Calculations with LAK in VASP were made, one candidate at a time, to find which of 9 crystals of space group I-42m had a band gap of 1.17 eV within 0.08 eV. The crystal structures had been relaxed with r2SCAN beforehand.

The candidates, with their mean atomic mass as already known:

| candidate | mean atomic mass (u) |
|---|---|
| Mo3P | 79.7 |
| TiAl2PbO6 | 40.5 |
| Cu2ZnSnSe4 | 78.4 |
| Al3Co4SiGe4 | 52.9 |
| In4GeSb2Te | 112.9 |
| ZrAl2PbO6 | 44.8 |
| CdAu2SiTe4 | 130.6 |
| BaTiAl2O6 | 33.5 |
| Ag3AsS4 | 65.8 |

Previous results for crystals of space group I-42m indicated that the band gap mostly fell as the mean atomic mass rose, those with a higher mean atomic mass having a smaller band gap. The search followed this.

1. Ag3AsS4 came first and gave a band gap of 1.08 eV.
2. The result was too low. Next came Al3Co4SiGe4, with a lower mean atomic mass of 52.9 u, which gave 0.00 eV.
3. Against the rule of thumb, Al3Co4SiGe4 took the result further from the target. The mean atomic mass was clearly not the only factor, and the search continued. Being too low, the result pointed to a lower mean atomic mass. BaTiAl2O6 (33.5 u) was calculated next and gave 1.88 eV.
4. Drawing a straight line through the last two results gave a mean atomic mass of about 40.8 u. TiAl2PbO6, at 40.5 u, was closest among those left and gave 1.18 eV.

Its result matched 1.17 eV within the tolerance, which made it the crystal looked for.